Which strain along [001] under uniaxial stress brings the minimum direct gap of Sr2ZrSnO6 (I4/m) to a set value?

We look for the strain along [001] under uniaxial stress that brings the minimum direct gap of Sr2ZrSnO6 (I4/m) to 4.15 eV, with a tolerance of 0.01 eV. Each run uses PBEsol in ABINIT 10.8.3. You can run the calculation only at -1.6, -0.8, 0, +0.8 and +1.6 %.

At 0 %, the first calculation yields 4.06 eV.
That is too low, and one run does not show which way to go, so the second run uses +0.8 %. It gives 4.02 eV.
The last two runs, joined by a straight line, suggest about -1.80 %. The closest available choice is -1.6 %, and it yields 4.15 eV.
This lies within the tolerance, so the search stops.